# A worked example: the mean nearest-neighbour distance of Al4GaSb5 (Imm2) as a function of the strain along [010] under uniaxial stress

Here we want to know what strain along [010] under uniaxial stress brings the mean nearest-neighbour distance of Al4GaSb5 (Imm2) to 2.6655 Å, within a tolerance of 0.0006 Å. Each step is a calculation with PBEsol using VASP. Keep in mind that runs can only be done at the following settings: -1, 0, +1 and +2 %.

To begin, a run at 0 % yields 2.6624 Å. So far the value is too low. Since stretching a crystal usually moves its atoms apart, the next setting should lie on the side this points to, so we try +2 %. It gives 2.6674 Å. A straight line through the last two runs reaches the target at about +1.2 %. The nearest available setting is +1 %, which gives 2.6652 Å. Since this lies within the tolerance, no further runs are needed.